This search targets a volume per atom of 26.55 Å³, within 0.30 Å³, among 10 crystals that contain selenium. Each candidate is calculated separately with PBEsol+D3(BJ) in VASP 6.6.1.

The mean atomic mass of each candidate is already known and listed below.

| candidate | mean atomic mass (u) |
|---|---|
| In2SeS (R3m) | 85.17 |
| InSe (P6_3/mmc) | 96.90 |
| Hg5TeSe4 (I-4m2) | 144.64 |
| InCuSeS (Pmm2) | 72.35 |
| Cd4Se3S (P-43m) | 89.83 |
| GaSe (P6_3/mmc) | 74.35 |
| ZnCu2SnSe3S (Cm) | 72.52 |
| InCuSe2 (P-4m2) | 84.08 |
| AlCuSe2 (R3m) | 62.12 |
| Al2TeSe (R3m) | 65.13 |

Among crystals that contain selenium, previous calculations indicate that those with a higher mean atomic mass tend to have a larger volume per atom. The search uses this trend.

1. The first candidate is Hg5TeSe4, with a volume per atom of 29.12 Å³.
2. Too high: the next candidate needs a lower mean atomic mass. InSe, at 96.90 u, yields 27.62 Å³.
3. A linear estimate from the last two results places the target near a mean atomic mass of 62.85 u. The closest remaining candidate, AlCuSe2 at 62.12 u, yields 20.83 Å³.
4. The last two results, joined by a straight line, point to a mean atomic mass of roughly 91.42 u. Cd4Se3S, with 89.83 u, is nearest among those left and returns 26.51 Å³.

This crystal meets the target of 26.55 Å³ within the tolerance, so the search stops here.